Crystals of space group I-42m: selection of a candidate by longitudinal speed of sound

This search examines 12 crystals of space group I-42m for a longitudinal speed of sound of 6.1 km/s, with a tolerance of 0.1 km/s. Each candidate is calculated individually with MACE-MPA-0, using MACE.

Earlier calculations provide the mean nearest-neighbour distance for every candidate, as given in the following table.

| candidate | mean nearest-neighbour distance (Å) |
|---|---|
| CaZn3O4 | 2.04 |
| AlGaAg2S4 | 2.37 |
| In2CdGeSb4 | 2.75 |
| GaCd2AgSe4 | 2.55 |
| Be3HgO4 | 1.76 |
| Cu2HgSiSe4 | 2.41 |
| BeCdPb2As4 | 2.44 |
| ZnAg2SnS4 | 2.44 |
| Mg2ScCuS4 | 2.40 |
| Al4As3P | 2.42 |
| HfZnCu2Se4 | 2.47 |
| Mg2ZnHgTe4 | 2.75 |

In earlier results for crystals of space group I-42m, the crystals with a larger mean nearest-neighbour distance mostly have a lower longitudinal speed of sound. The search makes use of this.

1. For HfZnCu2Se4, the first candidate, the longitudinal speed of sound comes out as 3.6 km/s.
2. Since the result is too low, the search moves to a smaller mean nearest-neighbour distance. The candidate Be3HgO4, whose mean nearest-neighbour distance is 1.76 Å, gives 6.1 km/s.

Accordingly, this is the crystal sought, and the search is concluded.